Setting the band gap of Mg2TiSiO6 (R3) through the pressure

I search for the pressure that gives Mg2TiSiO6 (R3) a band gap of 5.787 eV, within 0.010 eV. The runs use G0W0@PBE in VASP. Before these calculations, PBE serves to relax the crystal structures. Keep in mind that the setup allows 0, 3, 6 and 9 GPa and nothing else.

My first run is at 0 GPa. It gives 5.702 eV. A value below the target came from the very first run, which used an extreme setting. Only the settings on the opposite side are left, and 3 GPa is tried next, giving 5.780 eV. This lies within the tolerance, so I stop the search.